**Finding the biaxial strain in the (001) plane that gives Li3Ag2F5 (Immm) a set volume per atom**

We sought the biaxial strain in the (001) plane at which the volume per atom of Li3Ag2F5 (Immm) reached 10.67 Å³ to within 0.02 Å³, using PET-MAD-S 1.6 calculations in UPET 0.3.1. Runs were possible only at -1.6, -0.8, 0, +0.8 and +1.6 %.

The search began at 0 %, with a result of 10.57 Å³. So far the value had been too low. As stretching a crystal usually gives it more volume, the search continued at +1.6 %, where the result was 10.79 Å³. A straight line through the last two runs reached the target at about +0.73 %. The nearest available setting was +0.8 %, which gave 10.68 Å³. That result lay close enough to the target of 10.67 Å³, so no further runs were made.